Finding a crystal with a given maximum zone-centre phonon frequency without LO shift among crystals of three elements

Which of 12 crystals of three elements has a maximum zone-centre phonon frequency without LO shift of 510.3 cm⁻¹, within 20.0 cm⁻¹? The maximum zone-centre phonon frequency without LO shift is calculated for one candidate at a time with PBE in the unnamed plane-wave code. The volume per atom of every candidate is known from earlier calculations and listed below.

| candidate | volume per atom (Å³) |
|---|---|
| LiTaO3 (R3c) | 10.8 |
| ZnNi2Ge (Heusler) | 12.3 |
| Sc4In3N7 (C2/m) | 12.2 |
| RbKCl2 (P4/mmm) | 35.2 |
| HfWO4 (P-1) | 11.2 |
| Y2CN (R-3m) | 15.6 |
| W2MoN3 (Cm) | 10.3 |
| ZrTi5N6 (C2/m) | 10.0 |
| Al2AsP (R-3m) | 17.4 |
| CaHfO3 (cubic perovskite) | 13.9 |
| TaNbC (P-3m1) | 14.1 |
| GaAlAs2 (Pmn2_1) | 23.6 |

Among crystals of three elements, a larger volume per atom has mostly gone with a lower maximum zone-centre phonon frequency without LO shift in earlier results, and the search uses this.

1. TaNbC is calculated first and gives 626.2 cm⁻¹.
2. The result lies above the target. A crystal with a larger volume per atom comes next, Al2AsP (17.4 Å³), and gives 316.1 cm⁻¹.
3. A linear estimate from the last two results places the target near a volume per atom of 15.3 Å³. The closest candidate left is Y2CN, at 15.6 Å³, which yields 527.4 cm⁻¹.

Y2CN gives 527.4 cm⁻¹ and thus meets the target of 510.3 cm⁻¹.